Among 10 crystals that contain cobalt, one with a minimum optical phonon frequency of 38 cm⁻¹ (within 2 cm⁻¹) is sought. Candidates are calculated one after the other with SevenNet-0 in SevenNet. Values of bulk modulus known from earlier calculations are listed below for each candidate:

```
candidate	bulk modulus (GPa)
Hf3CoPd2Ge3 (Amm2)	151
Zr3Co3Si2Ge (P-62m)	156
MgCoTe4 (P2_1/c)	55
Co2Pt2Si3Ge (Pm)	162
AlCo2Mo (P4/mmm)	139
CoGe (P2_13)	163
Mn3Co4WP4 (Pm)	151
Al5Co4Ni (P4/m)	182
TaNb2Co8Mo (P3m1)	223
Co3Pd (Imm2)	161
```

For crystals that contain cobalt, earlier results show that a higher bulk modulus mostly goes with a higher minimum optical phonon frequency. This was used to guide the choice. Starting with TaNb2Co8Mo, a value of 55 cm⁻¹ is found. Too high a value is obtained, so the search moves to a lower bulk modulus. Al5Co4Ni, at 182 GPa, gives 133 cm⁻¹. Against expectation from bulk modulus, the result for Al5Co4Ni is further off. Thus bulk modulus is not all that counts, and the search proceeds. As the result is above the target, MgCoTe4 was chosen next for its lower bulk modulus (55 GPa). This gives 39 cm⁻¹. With the target of 38 cm⁻¹ matched within tolerance, the search ends at this crystal after three runs.